The problem is to find which of 12 crystals that contain tungsten has a transverse speed of sound of 1.8 km/s, within 0.1 km/s. The transverse speed of sound is calculated with SevenNet-l3i5 in SevenNet, for one candidate at a time. Earlier work has established the volume per atom of all candidates. The values are as follows.

| candidate | structure | volume per atom (Å³) |
|---|---|---|
| TiAlPtW | P4mm | 15.4 |
| Ti4W3MoSi8 | Pm | 14.5 |
| WMoC | R3m | 12.8 |
| W4Si7Ge | Imm2 | 13.9 |
| TiNbW2Si4 | Pmm2 | 15.0 |
| TaW | Cmmm | 17.1 |
| ZrAlWC | P3m1 | 15.1 |
| TiWO5 | Pmn2_1 | 13.6 |
| NbW4MoC6 | Cm | 10.7 |
| Ru3WO8 | Immm | 11.2 |
| TaWMo2 | F-43m | 16.5 |
| WMoSi4 | Cmmm | 13.6 |

The choice is guided by a tendency seen in earlier results for crystals that contain tungsten: a larger volume per atom mostly goes with a lower transverse speed of sound. The first calculation, for W4Si7Ge, yields a transverse speed of sound of 3.1 km/s. Since the value is too high, the next candidate should have a larger volume per atom. We choose TaWMo2 (16.5 Å³), which gives 1.8 km/s. This meets the requirement, and the search is complete after two runs.